Among 13 crystals of space group Cmc2_1, which one has a minimum direct gap of 2.775 eV? The tolerance is 0.200 eV. Candidates are calculated one after another with GLLB-SC in GPAW. The crystal structures were relaxed beforehand with PBEsol.

The following table gives the mean atomic mass of all candidates. These values were available before the search.

| candidate | mean atomic mass (u) |
|---|---|
| Rb2S3 | 53 |
| Li2SnO3 | 30 |
| HfGeTe4 | 127 |
| NaSi2N3 | 20 |
| Na2SiO3 | 20 |
| Si2P2S | 30 |
| YAl2N3 | 31 |
| K2Se3 | 63 |
| Y3GaO6 | 43 |
| Ga2InN3 | 49 |
| Ti2N2O | 28 |
| RbKS3 | 44 |
| GaB2As3 | 53 |

Earlier results for crystals of space group Cmc2_1 show that those with a higher mean atomic mass mostly have a smaller minimum direct gap. This trend guides the choice of candidates. The calculation for GaB2As3 comes first. It yields 1.677 eV. The target is higher than this result. A candidate with a lower mean atomic mass is therefore chosen. Y3GaO6, at 43 u, gives 6.692 eV. This is too high. A crystal with a higher mean atomic mass is next: Ga2InN3, with 49 u. It gives 2.056 eV. This is too low. A crystal with a lower mean atomic mass is next: RbKS3, with 44 u. It gives 2.893 eV. This is the crystal that was looked for. No further candidates need to be checked.